The question here is at which biaxial strain in the (001) plane the density of LiAlO2 (P4_12_12) reaches 2.77 g/cm³, within 0.01 g/cm³. We answer it with rigid-ion Morse calculations in LAMMPS 22 Jul 2025. Only the following settings are available for runs: -1.6, -0.8, 0, +0.8 and +1.6 %.

Our first setting is 0 %, which gives 2.73 g/cm³. We know that stretching a crystal usually lowers its density. With the current value too low, the workflow steps to -0.8 % and obtains 2.75 g/cm³.

Drawing a straight line through the last two points puts the target near -1.60 %. We run at -1.6 %, the closest setting we can use, and get 2.77 g/cm³. The result falls within the tolerance, which completes the search.